Target: a density of 6.62 g/cm³ for Cd2Sn2Se3S (R3m), within 0.01 g/cm³. The setting varied is biaxial strain in the (10-10) plane, and each run uses LDA in VASP. The choice of setting is confined to -1, 0, +1 and +2 %.

First run: 6.56 g/cm³ at 0 %. Current value: too low. As stretching a crystal usually lowers its density, the search turns to −1 %, which returns 6.63 g/cm³. That is close enough to 6.62 g/cm³, and the search finishes here.